Using GPAW with PBEsol, we searched for the thickness of a film with (110) faces that brought the mean nearest-neighbour distance of Zr2Cu (I4/mmm) to 2.718 Å, within a tolerance of 0.006 Å. Only the settings 4.5, 6.8, 9 and 11.3 Å were available for the calculations.

At 4.5 Å, the initial run resulted in 2.615 Å. With the first result too low at an end of the available range, all remaining candidates lay on a single side. 9 Å was tried next and gave 2.743 Å. Since the target fell between the values obtained at 4.5 Å and 9 Å, an intermediate run at 6.8 Å followed and yielded 2.722 Å. With this value within the tolerance, the search ended.

The runs described above were made in the order shown below.

```
thickness (Å)  mean nearest-neighbour distance (Å)
4.5                                          2.615
9                                            2.743
6.8                                          2.722
```